We sought the share of Zn replaced by Cd at which the band gap of ZnSe (zinc blende) reaches 1.20 eV, within 0.04 eV. The band gap was calculated with MS2 in GPAW 26.7.0. We took the structures from earlier relaxations with PBEsol. Only 0, 25, 50, 75 and 100 % are available as settings for the runs.

At 100 %, the result is 0.94 eV. The first run, at one end of the range of settings, gave a value below the target. All remaining settings lay on one side of it. We therefore ran 75 % next, which gave 1.07 eV. A straight line through the last two runs points to about 50 %. The run at 50 %, the nearest setting, gives 1.18 eV. This meets the target within the tolerance. The search required three runs.

Each run from the steps above is given in the table below, in the order performed.

| share replaced (%) | band gap (eV) |
|---|---|
| 100 | 0.94 |
| 75 | 1.07 |
| 50 | 1.18 |